Among 11 crystals of four elements, the one sought has a Young's modulus of 222.81 GPa, allowing 9.00 GPa. Its Young's modulus is obtained candidate by candidate with PET-OMAD-S in UPET.

Below, the volume per atom of each candidate is given as found in earlier calculations.

| candidate | volume per atom (Å³) |
|---|---|
| Ta6AlSnC4 (P-6m2) | 13.45 |
| Li2PbPN (P4/mmm) | 15.21 |
| AlGaBiAs (Pmm2) | 27.04 |
| YGaIn2N4 (I4/mmm) | 12.38 |
| CuAg4AuSn6 (R-3) | 21.75 |
| ScAl2Ga3N6 (Cm) | 11.51 |
| Al6SbAs2P3 (P3m1) | 22.52 |
| HfNb2CN2 (P3m1) | 11.01 |
| CsPbI2Cl (Pmmm) | 42.07 |
| GaAgPtRu (F-43m) | 14.62 |
| ScHfTi2Si4 (Pm) | 15.77 |

Among crystals of four elements, a larger volume per atom has mostly gone with a lower Young's modulus in earlier results, and the search uses this to choose.

1. Starting with HfNb2CN2 gives 361.73 GPa.
2. With the result too high, Al6SbAs2P3 is chosen for its larger volume per atom of 22.52 Å³. It returns 87.01 GPa.
3. From a linear estimate the target lies near a volume per atom of 16.83 Å³. Among the candidates left, ScHfTi2Si4 at 15.77 Å³ is closest. It returns 213.15 GPa.
4. Linear estimate: a volume per atom near 15.25 Å³. The closest remaining candidate is Li2PbPN, at 15.21 Å³, with a result of 80.23 GPa.
5. Against expectation, the result for Li2PbPN moves away from the target, so volume per atom is not the only influence. Since the result falls short of the target, ScAl2Ga3N6 follows, its volume per atom being smaller at 11.51 Å³. The result is 217.43 GPa.

After five runs, ScAl2Ga3N6 is found to meet the target with a result of 217.43 GPa.